Search over strain along [0001] under uniaxial stress for a set transverse strain in HfTaAlC (P-3m1)

This brief seeks the strain along [0001] under uniaxial stress that brings the transverse strain of HfTaAlC (P-3m1) to 0.29 % within 0.07 %, using PET-MAD-S 1.6 in UPET 0.3.1. The available settings are limited to -2.4, -1.2, +1.2 and +2.4 %.

First run: 0.65 % at -2.4 %. The value so far is too high. Since a crystal that is stretched in one direction usually shrinks across it, the next setting is +1.2 %, which gives -0.33 %. From the last two runs, a linear estimate places the target at roughly -1.1 %. The run at -1.2 %, the nearest setting, yields 0.32 %. The result is close enough to the target, and no further runs are needed.